Step by step: reaching a chosen lattice parameter a in Al5CoRh4 (P4/m) by changing the pressure

Using PBEsol in Quantum ESPRESSO, we calculate the lattice parameter a of Al5CoRh4 (P4/m) at several settings of the pressure, looking for the one that gives 6.4792 Å within 0.0090 Å. Runs are available at 0, 5, 10 and 20 GPa and at no other settings.

We start at 0 GPa and get 6.5776 Å. It helps to recall that pressure usually shortens the lattice parameters. With the value too high, this points us toward 5 GPa, which gives 6.5285 Å.

A straight line through the last two runs reaches the target at about 10.0 GPa. The nearest available setting is 10 GPa, which gives 6.4838 Å. This is within the tolerance of the target, so the search ends here after three runs.